Target: a net spin moment per atom of 1.14 μB, within 0.06 μB. Candidates: 10 crystals of space group P-6m2. I calculate them one by one with LDA, in CP2K. The geometries come from an earlier PBE relaxation. Each candidate's density of states near the Fermi level, taken from earlier calculations, is shown below.

<table>
<tr><th>candidate</th><th>DOS within 0.2 eV of the Fermi level (states/eV per atom)</th></tr>
<tr><td>Mn2BiSb</td><td>0.520</td></tr>
<tr><td>Cr2AsP</td><td>0.670</td></tr>
<tr><td>Cr6GaBi</td><td>1.128</td></tr>
<tr><td>Co4GeBi</td><td>1.210</td></tr>
<tr><td>V3Fe3Sn2</td><td>0.799</td></tr>
<tr><td>Cr2SbP</td><td>0.792</td></tr>
<tr><td>Cr2BiP</td><td>0.514</td></tr>
<tr><td>Fe2TeSe</td><td>1.062</td></tr>
<tr><td>Cr3Fe3Sn2</td><td>1.804</td></tr>
<tr><td>Sc2Ni2Br3N3</td><td>0.752</td></tr>
</table>

I rely on a trend seen in earlier results for crystals of space group P-6m2: a higher density of states near the Fermi level usually means a smaller net spin moment per atom.

First candidate: Cr3Fe3Sn2. Result: 0.00 μB. Too low a result was obtained, and the next candidate, Cr6GaBi, was picked for its lower density of states near the Fermi level of 1.128 states/eV per atom. Its result is 0.09 μB. Below target. The next choice is Mn2BiSb, with a lower density of states near the Fermi level of 0.520 states/eV per atom, giving 1.74 μB. Linear estimate: the target lies near a density of states near the Fermi level of 0.741 states/eV per atom. The closest remaining candidate is Sc2Ni2Br3N3 (0.752 states/eV per atom), which gives 0.06 μB. A straight line through the last two results puts the target at a density of states near the Fermi level of about 0.603 states/eV per atom. Of those left, Cr2AsP comes nearest, at 0.670 states/eV per atom. It gives 1.13 μB. This is the crystal I was looking for.